## Finding the share of Mn replaced by Hf that gives Mn3As2 (C2/m) a chosen volume per atom

This search looks for the share of Mn replaced by Hf that gives Mn3As2 (C2/m) a volume per atom of 16.9 Å³ ± 0.3 Å³. The runs are made with PBEsol in the unnamed code. Runs are possible only at 0, 16.7, 66.7, 83.3 and 100 %.

The first run is at 100 % and gives 19.0 Å³.

The first run used a setting at one end of the range. Its value was too high. Only settings on one side remain. The next run uses 83.3 %. It gives 18.1 Å³.

Joined by a straight line, the last two runs reach the target at about 61 %. So the next run is at 66.7 %, the nearest setting available. It gives 17.1 Å³.

This is within the tolerance. The search ends.